We look for a crystal with a density of states near the Fermi level of 0.73 states/eV per atom, give or take 0.01 states/eV per atom, among 14 films with (010) faces that contain silicon. Each candidate is calculated in turn with PBE in the unnamed plane-wave code. The candidates and their mean nearest-neighbour distance, as known from earlier calculations, are these:

```
candidate           crystal structure                     film  mean nearest-neighbour distance (Å)
ZrHf2TiSi4(010)                     –  11 Å, Ti at the surface                                2.561
Zr3PtRuW2Si2(010)                   –  12 Å, Pt at the surface                                2.595
Si2Ge3Sn2C(010)                    Cm                    7.8 Å                                2.235
NiPtSiGe(010)                  P2_1/m                    5.4 Å                                2.325
Ni2SiGe(010)                        –  12 Å, Ge at the surface                                2.305
Si3Ge4Sn2C(010)                  Imm2                    7.9 Å                                2.343
Hf2W10Si15Ge3(010)                  –  12 Å, Hf at the surface                                2.569
Ba3Al2Si2(010)                   Immm                   10.2 Å                                2.882
Pd2SiGe(010)                   Pmc2_1                   18.8 Å                                2.471
W2MoSi6(010)                     Fmmm                   11.8 Å                                2.566
NiPdSiGe(010)                  P2_1/m                    5.2 Å                                2.312
Ni2PtIrSi4(010)                     –  12 Å, Pt at the surface                                2.342
ZrWSi2Ge2(010)                   Amm2                    4.8 Å                                2.573
TiSi(010)                        Pnma                    9.1 Å                                2.461
```

Among films with (010) faces that contain silicon, a larger mean nearest-neighbour distance mostly goes with a higher density of states near the Fermi level, according to earlier results. This guided which candidate to try next.

First we calculate NiPtSiGe(010) and obtain 0.58 states/eV per atom. The result is below the target. We therefore pick Pd2SiGe(010), whose mean nearest-neighbour distance is larger at 2.471 Å, and obtain 0.38 states/eV per atom. With Pd2SiGe(010) the value went the wrong way, contrary to the rule of thumb. This shows that the mean nearest-neighbour distance alone does not decide the result, and the search goes on. To bring the value up, we take Ba3Al2Si2(010), which has a larger mean nearest-neighbour distance (2.882 Å). This gives 0.73 states/eV per atom. This crystal is the one the search was after. Finding it took three runs in total.